**Finding the strain along [010] under uniaxial stress at which HfTi3Si4 (Pm) attains a chosen mean nearest-neighbour distance**

The aim here is to find at which strain along [010] under uniaxial stress the mean nearest-neighbour distance of HfTi3Si4 (Pm) comes to 2.547 Å, within 0.001 Å. I answer this with revPBE calculations in SIESTA. Calculations can be carried out only at the following settings: 0, +1, +2 and +3 %.

The first run, at +1 %, gave 2.534 Å. Given that stretching a crystal usually moves its atoms apart, and that the value so far was too low, the appropriate next setting was +2 %. At this setting I found 2.541 Å. The last two runs, joined by a straight line, point to about +2.9 %. At +3 %, the closest available setting, I obtained 2.547 Å. This meets the target: at +3 % the value is 2.547 Å, reached after three runs.